RbPbI2Br (Pmmm) and pressure: a step-by-step search for a wanted volume per atom

Suppose we want the volume per atom of RbPbI2Br (Pmmm) to be 32.282 Å³, within 0.400 Å³. At which pressure does this happen? We find out through calculations with LDA, run in VASP. Only 0, 2, 4 and 8 GPa are available as settings for the runs, and any answer must be chosen from among them.

The first run is made at 0 GPa and gives a value of 40.791 Å³. Because the current value is too high, we need to push it the other way. Here a basic physical fact helps: pressure lowers the volume per atom. Following it, we choose 4 GPa and obtain 35.114 Å³.

The value moved toward the target without reaching it, so we take a further step to 8 GPa. The result is 32.077 Å³. That result is close enough to the target, 32.282 Å³, and the search ends after three runs.